# Searching among crystals that contain zinc for a wanted transverse speed of sound

My aim was to find a crystal among 14 crystals that contain zinc with a transverse speed of sound of 2.41 km/s, allowing a deviation of 0.04 km/s. Each candidate was calculated separately with PET-OMAD-S in UPET 0.3.1.

The following table shows the volume per atom of the candidates, as known from earlier calculations.

```
candidate     structure  volume per atom (Å³)
Sr2ZnN2          I4/mmm                 18.52
Zn4Te3O           P-43m                 23.03
Zn2CdHgS4          P3m1                 22.01
Sr2Zn4InTl         R-3m                 22.10
Zn4Se3S           P-4m2                 21.54
Sr3Zn6Sb2As4       C2/m                 23.29
Zn3CdS4              Cm                 20.54
Mg2Zn2CdTe5       I-4m2                 31.30
ZnBeHgTe3          P3m1                 28.04
ZnSe           wurtzite                 22.37
Zn4Te3S              Cc                 25.64
ZnBe3Te4          P-43m                 23.56
ZnBeS2            P-4m2                 16.57
MgZnCd2Te4           Pm                 32.40
```

Earlier results for crystals that contain zinc show that those with a larger volume per atom mostly have a lower transverse speed of sound. I used this to guide my choice.

I began the search with Zn2CdHgS4 and obtained 2.05 km/s. Since the result was below the target, I moved to a smaller volume per atom and tried Sr2ZnN2 (18.52 Å³), which gave 2.77 km/s. A linear estimate from the last two results pointed to a volume per atom of about 20.27 Å³. I picked Zn3CdS4, with 20.54 Å³, as the closest remaining crystal and obtained 2.52 km/s. I drew a straight line through my last two results, which reaches the target at a volume per atom of roughly 21.43 Å³. I therefore chose Zn4Se3S, whose volume per atom is 21.54 Å³, and got 2.41 km/s. So this is the crystal I was searching for, and I stopped at this point.